**Selection among crystals that contain titanium by bulk modulus**

The aim is to identify, among 9 crystals that contain titanium, a crystal whose bulk modulus is 202.8 GPa within 7.0 GPa. Candidates are calculated sequentially with PET-OMat-S, using UPET. The mean nearest-neighbour distance of each candidate is known from earlier calculations and is listed below.

| candidate | structure | mean nearest-neighbour distance (Å) |
|---|---|---|
| Hf4Ti3IrSi8 | Pm | 2.5344 |
| ZrTi2Nb2N5 | Cm | 2.1268 |
| ZrTiNb2B8 | Cmmm | 1.9994 |
| LaTiGa4 | P6/mmm | 2.7226 |
| TiGa2Ag | Heusler | 2.7927 |
| Zr2Ti3N5 | C2/m | 2.1429 |
| Ti4Nb4C5 | Cm | 2.1412 |
| ZrTi4V2N7 | R3m | 2.1213 |
| TiAlNiCu | P4mm | 2.5396 |

Earlier results for crystals that contain titanium show that those with a larger mean nearest-neighbour distance mostly have a lower bulk modulus. This guides the choice of candidates.

1. Starting with LaTiGa4, the calculated bulk modulus is 76.2 GPa.
2. Since the value falls short of the target, the search moves to a smaller mean nearest-neighbour distance and takes Zr2Ti3N5 (2.1429 Å). Its result is 249.0 GPa.
3. Since the value exceeds the target, the search moves to a larger mean nearest-neighbour distance and takes Hf4Ti3IrSi8 (2.5344 Å). Its result is 151.6 GPa.

The mean nearest-neighbour distance of the wanted crystal is expected to lie between 2.1429 Å and 2.5344 Å, according to the results to date and the rule that guided the search. No untried candidate falls within these bounds, so the search ends here. The closest value, 249.0 GPa, was obtained for Zr2Ti3N5.